## Matching a target mean nearest-neighbour distance of W2SeS3 (P3m1) through adjustment of the biaxial strain in the (0001) plane

The aim is to determine the biaxial strain in the (0001) plane at which the mean nearest-neighbour distance of W2SeS3 (P3m1) reaches 2.403 Å to within 0.001 Å. The question is addressed through calculations with PET-OMAD-S+D3(BJ) in UPET. Runs were possible at -1, -0.5, 0, +0.5 and +1 % only, and the discussion below is confined to these settings.

At 0 %, the initial calculation yields a value of 2.409 Å.

At -0.5 %, the calculation gives 2.406 Å. This setting was selected because the preceding value was too high and because stretching a crystal usually moves its atoms apart.

A straight line through the last two results reaches the target at about -1.00 %. The nearest available setting is -1 %, which gives 2.403 Å.

This is sufficiently close to the target value of 2.403 Å, and the search ends here.